### Setting the pressure to hit a target mean nearest-neighbour distance for Al2PBr (R-3m)

To find the pressure that gives Al2PBr (R-3m) a mean nearest-neighbour distance of 2.645 Å (within 0.002 Å), I ran UPET 0.3.1 with PET-OMat-S at several settings. The calculations can only be done at 0, 0.5, 1, 1.5 and 2 GPa, so those are the values to pick from.

The starting point was 0 GPa, which gave 2.661 Å.

We are too high at this point. It is known that pressure usually brings the atoms closer together. That points to 1 GPa, which gives 2.644 Å. This lies within the tolerance of the target. The search took two runs.